We seek the strain along [1-100] under uniaxial stress at which NaS (P-62m) has a minimum direct gap of 1.55 eV, within 0.01 eV. The answer comes from PBE+D4 calculations in CP2K. All structures were first relaxed with PBE. The calculations here used those structures. The available settings are -3, -2, -1 and 0 %. No others can be used.

The search begins at 0 %, with a result of 1.58 eV.

The search started from an extreme setting. That run gave a value that was too high. All remaining settings therefore lie on one side. The next choice was -2 %, which gave 1.51 eV.

By a linear estimate from the last two runs, the target lies near -0.9 %. The closest setting is -1 %. Its result is 1.55 eV.

The value falls within the tolerance. The search took three runs in all.